On the isotropic strain required for a given band gap of Ga2O3 (corundum)

For Ga2O3 (corundum), the isotropic strain is sought at which the band gap comes to 2.01 eV, within 0.05 eV. Each run is a calculation with PBEsol in the unnamed code. The set of settings at which calculations were possible is limited to 0, +0.75, +1.5, +2.25 and +3 %.

The starting point is +3 %, for which the calculation returns 1.80 eV.

A value that is too low at an extreme setting leaves only one direction open. Accordingly, +1.5 % was examined next, and it gave 2.24 eV.

The last two results, joined by a straight line, indicate a setting of about +2.28 %. The next run uses the closest available value, +2.25 %, and gives 2.02 eV.

This lies within the tolerance around the target of 2.01 eV, and the search ends after three runs.